Among 11 crystals of space group Cm, a crystal with a band gap of 1.28 eV, within 0.05 eV, was sought. The band gap was calculated for one candidate at a time with PBEsol+D3(BJ) in GPAW. Structural relaxation was carried out beforehand with PBE. Known values of the mean atomic mass for the candidates are as follows.

| candidate | mean atomic mass (u) |
|---|---|
| Zn2AlGa2InO8 | 38.57 |
| Na5Sb5P6H2 | 50.65 |
| In3SbAs2 | 102.68 |
| Mg2Hg2TeSe3 | 101.79 |
| Al3SbAs2 | 58.76 |
| Mg2Zn2TeSe3 | 67.99 |
| Al2Ga3As4P | 59.38 |
| Mg2Cd3Te4S | 92.83 |
| Ga2AsP | 61.34 |
| Al5GaAs4P2 | 47.19 |
| Ga3SbAs2 | 80.13 |

Among crystals of space group Cm, a higher mean atomic mass has mostly gone with a smaller band gap in earlier results, and the selection was made accordingly.

For Zn2AlGa2InO8, the first candidate, the calculated band gap is 1.39 eV. Since the value exceeds the target, Al5GaAs4P2 was taken next because of its higher mean atomic mass of 47.19 u. The result is 1.31 eV. The result matches the target of 1.28 eV within the tolerance, so this is the crystal sought.